**Looking through crystals that contain zinc for the right minimum direct gap**

Among 14 crystals that contain zinc, I looked for one with a minimum direct gap of 2.406 eV, within 0.090 eV, calculating one at a time with r2SCAN+D3(BJ) in the unnamed code.

For each candidate, the volume per atom is known from previous calculations:

| candidate | structure | volume per atom (Å³) |
|---|---|---|
| ZnS | P6_3mc | 19.3 |
| MgZnO2 | P-4m2 | 11.7 |
| Sc3ZnGaCdO8 | R3m | 11.9 |
| Zn3CdS4 | P-43m | 20.6 |
| MgZnO2 | Pmc2_1 | 11.7 |
| Zn2InCuS4 | I-42m | 20.1 |
| MgZn3S4 | P3m1 | 20.0 |
| Zn3Te2Se | P3m1 | 26.1 |
| ZnH14C14N2Cl2O | P-1 | 10.6 |
| Zn4Te2SeS | P3m1 | 24.4 |
| Zn2GaCuS4 | I-42m | 18.8 |
| ZnH10C10N2Cl4 | P2_1/c | 12.2 |
| ZnCN2 | I-42d | 12.8 |
| Zn2GeSnAs4 | I-4 | 23.5 |

Among crystals that contain zinc, a larger volume per atom has mostly gone with a smaller minimum direct gap in earlier results. That steered which candidate I picked next.

Zn3Te2Se came first and gave 1.084 eV. With the result too low, ZnS came next because of its smaller volume per atom (19.3 Å³). It gave 2.813 eV. Going by a straight line through the last two results, a volume per atom of about 20.9 Å³ should hit the target. That made Zn3CdS4, with 20.6 Å³, the next choice, and it gave 2.356 eV. That matches the target of 2.406 eV, so the search among the crystals ended here after three runs.